**LiAlO2 (R-3m): reaching a target minimum direct gap by varying the biaxial strain in the (11-20) plane**

We vary the biaxial strain in the (11-20) plane for LiAlO2 (R-3m). The goal is a minimum direct gap of 6.119 eV, within 0.020 eV. The calculations use PBEsol in FLEUR. Settings in between cannot be run. The allowed settings are -0.8, 0, +0.8 and +1.6 %.

We start at 0 %. The result is 6.458 eV. Too high so far. A single run cannot show the direction. We therefore try +0.8 %, which gives 6.295 eV.

A linear estimate from the last two runs points to about +1.66 %. We take the nearest setting, +1.6 %. The result is 6.131 eV. The result agrees with 6.119 eV within the tolerance. The search ends after three runs.